## Which of the point defects in crystals that contain indium has the maximum gap near the Fermi level we want?

Using PBE in the unnamed code, I calculate the maximum gap near the Fermi level of 14 point defects in crystals that contain indium one by one until one comes to 0.96 eV, within 0.04 eV.

The table below lists the distance to the site's neighbours of each candidate, taken from earlier calculations.

| candidate | crystal structure | defect | mean distance to neighbours (Å) |
|---|---|---|---|
| Ga3InO6 | Cm | 16.7% Si | 1.672 |
| InAlN2 | P3m1 | Si-doped, +1.5% biaxial strain in the (0001) plane, cell of 36 atoms | 1.803 |
| GaInO3 | R-3 | N-doped, cell of 40 atoms | 2.157 |
| Sc4AlInN6 | C2 | C-doped, cell of 48 atoms | 2.248 |
| Al3Ga2InN6 | P1 | Fe-doped, cell of 36 atoms | 1.992 |
| Al2GaInO6 | R3 | 12.5% Si | 1.855 |
| Al2In2As3P | Fmm2 | 10% Hg | 2.633 |
| Al2InN3 | Cmc2_1 | C-doped, cell of 36 atoms | 1.982 |
| Ga5InN6 | P3m1 | C-doped, cell of 36 atoms | 1.986 |
| GaIn3Se3S | – | 8.33% Pb, sheet | 2.888 |
| Al2GaInAsP3 | Cm | Cd-doped, cell of 48 atoms | 2.563 |
| InCuPI | I2_12_12_1 | 12.5% Zn | 2.346 |
| InGaZnO4 | R3m | Cd-doped, cell of 49 atoms | 2.196 |
| In4SiGe3O14 | R-3m | Ga-doped, cell of 44 atoms | 2.002 |

Earlier results for point defects in crystals that contain indium show that those with a larger distance to the site's neighbours mostly have a smaller maximum gap near the Fermi level. I use this to choose the next candidate. The first candidate is Si-doped InAlN2, and its maximum gap near the Fermi level comes out as 1.11 eV. Since the value is too high, I move to Al2GaInO6 with 12.5% Si, whose distance to the site's neighbours is larger at 1.855 Å. The result is 2.68 eV. Against the rule of thumb, Al2GaInO6 with 12.5% Si takes me further from the target. The distance to the site's neighbours alone does not decide the result, and I go on. Since the value is too high, I move to GaIn3Se3S with 8.33% Pb, whose distance to the site's neighbours is larger at 2.888 Å. The result is 0.98 eV. That fits 0.96 eV within the tolerance, and the search ends after three runs.